The aim is to find the biaxial strain in the (0001) plane at which GaInO3 (R3c) has a static permittivity of 16.18, to within 0.20. Calculations use PBEsol in VASP. Calculations can be done at -3, -1.5, 0, +1.5 and +3 % only, which sets the resolution of the answer.

Starting from 0 %, the calculation returns 14.86. The first value is too low, and one point gives no direction. The run at −3 % returns 13.24. A straight line through the last two runs reaches the target at about +2.4 %. The nearest available setting is +3 %, which gives 17.54. From the last two runs, a linear estimate gives +1.1 %. At +1.5 %, the closest available setting, the result is 16.04. This is within the tolerance, so the search stops here.